**Finding the share of Mo replaced by Ta at which ReMo3 (P4/mmm) reaches a target lattice parameter c**

Using VASP 6.6.1 at the r2SCAN level, I search for the share of Mo replaced by Ta that brings the lattice parameter c of ReMo3 (P4/mmm) to 3.1420 Å, with a tolerance of 0.0008 Å. For this question I was limited to 0, 4.17, 8.33 and 16.67 %.

My first run, at 8.33 %, gives 3.1467 Å. The value lies above the target. With only one point I cannot tell the direction, so I try 0 % next and obtain 3.1358 Å. A straight line through the last two runs reaches the target at about 4.7 %. The nearest available setting is 4.17 %, which gives 3.1415 Å. This is close enough to 3.1420 Å to meet the tolerance, and I stopped there.